# What biaxial strain in the (0001) plane gives GaInO3 (R3c) the minimum direct gap we are after

Our target is a minimum direct gap of 2.24 eV for GaInO3 (R3c), within 0.03 eV, and the setting to vary is the biaxial strain in the (0001) plane. Each run is an r2SCAN calculation in GPAW 26.7.0. The structures used here come from an earlier relaxation with PBE, a different method from the one used for the values. The calculations can only be run at a fixed set of settings, however: -1.5, 0, +1.5 and +3 %.

Starting at 0 %, we obtain 2.09 eV. Too low, then. Since one result says nothing about the direction of change, a further run follows at −1.5 %, producing 2.22 eV. This falls within the tolerance of the target, and the search ends after two runs.